Among 10 crystals of three elements, the one with a mean nearest-neighbour distance of 2.63 Å, within 0.03 Å, was sought by calculating one candidate after another with PET-OMat-S in UPET.

The following table gives the known mean atomic mass of each candidate.

\begin{tabular}{lrr}
\hline
candidate & structure & mean atomic mass (u) \\
\hline
BeSiN2 & P3m1 & 16.28 \\
FeNi6Pd & P4/mmm & 64.30 \\
Li2AlAg & Heusler & 37.18 \\
LiInS2 & R3m & 46.47 \\
VNCl & Cmmm & 33.47 \\
AlCoCu2 & Immm & 53.25 \\
VGe2Pb & P3m1 & 100.85 \\
Hf2Ni3S2 & R-3m & 85.31 \\
TaW2Mo & C2/c & 161.15 \\
MnCrP & P4/nmm & 45.97 \\
\hline
\end{tabular}

The choice of candidates was guided by a trend seen earlier for crystals of three elements: where the mean atomic mass is higher, the mean nearest-neighbour distance is mostly larger as well.

VNCl is taken first, and its mean nearest-neighbour distance comes to 2.07 Å. Since the result lies below the target, the next candidate has a higher mean atomic mass. It is Hf2Ni3S2, at 85.31 u, and it gives 2.35 Å. As the result falls short of the target, VGe2Pb, with a higher mean atomic mass of 100.85 u, is calculated next and gives 2.65 Å. After three runs, VGe2Pb is found to meet the target of 2.63 Å, with 2.65 Å.